Among 14 crystals of space group P6_3/mmc that contain oxygen, one with an effective electron mass of 0.19 mₑ (tolerance 0.02 mₑ) is sought. Candidates are calculated one after the other with r2SCAN in GPAW.

The table below gives the band gap of the candidates, as obtained in earlier calculations.

| candidate | band gap (eV) |
|---|---|
| AlInCd2O5 | 0.7 |
| Mg4ScAlO7 | 4.3 |
| Cs3AgO | 1.7 |
| ScZn4InO7 | 1.8 |
| ScInO3 | 3.0 |
| YInCd2O5 | 1.4 |
| AlInO3 | 3.0 |
| LuYO3 | 3.6 |
| LiO | 2.8 |
| Zn4AlInO7 | 1.8 |
| LuAlO3 | 4.2 |
| GaInO3 | 2.1 |
| SiO2 | 6.1 |
| YAuO2 | 3.1 |

Earlier results for crystals of space group P6_3/mmc that contain oxygen show that those with a larger band gap mostly have a larger effective electron mass. This guides the choice of the next candidate. The first candidate is ScInO3, and its effective electron mass comes out as 0.32 mₑ. The result lies above the target. We therefore move to a smaller band gap and calculate GaInO3 (2.1 eV), which yields 0.22 mₑ. To bring the value down, we go to a smaller band gap. The candidate Zn4AlInO7, at 1.8 eV, gives 0.27 mₑ. Contrary to the rule of thumb, Zn4AlInO7 lies further from the target than before. So the band gap does not decide alone, and we go on. Since the value is too high, the next candidate is YInCd2O5, with a smaller band gap of 1.4 eV. Its result is 0.27 mₑ. Since the value is too high, the next candidate is AlInCd2O5, with a smaller band gap of 0.7 eV. Its result is 0.18 mₑ. It matches the target of 0.19 mₑ within the tolerance, and the search stops after five runs.